### A target mean nearest-neighbour distance among crystals of space group F-43m that contain sulfur

Search among 14 crystals of space group F-43m that contain sulfur for one with a mean nearest-neighbour distance of 2.527 Å, with a tolerance of 0.010 Å. The mean nearest-neighbour distance of each candidate is calculated in turn, with PET-OMat-S in UPET. Below, each candidate with its mean atomic mass, which is known beforehand.

\begin{tabular}{lr}
\hline
candidate & mean atomic mass (u) \\
\hline
Co5CuS8 & 43.91 \\
ZnFeCo4S8 & 43.82 \\
LiLu4ScS8 & 72.02 \\
Cr4AlS8 & 37.80 \\
GaFe4S8 & 42.28 \\
CaMgCo4S8 & 39.76 \\
Cr4GeS8 & 41.31 \\
LiLu4GaS8 & 73.79 \\
FeMo4S8 & 53.55 \\
CsCuMoS4 & 60.09 \\
V4GaS8 & 40.77 \\
ZnCo4CuS8 & 44.37 \\
MoTeS & 85.20 \\
Ta4FeS8 & 79.70 \\
\hline
\end{tabular}

Previous data on crystals of space group F-43m that contain sulfur link a higher mean atomic mass to a larger mean nearest-neighbour distance in most cases, and that steers which candidate comes next.

1. The search starts with Co5CuS8, whose mean nearest-neighbour distance comes out at 2.206 Å.
2. Below target, so the next pick is MoTeS, whose mean atomic mass, 85.20 u, is higher. Result: 2.531 Å.

That matches the target within tolerance, and the search ends with this crystal.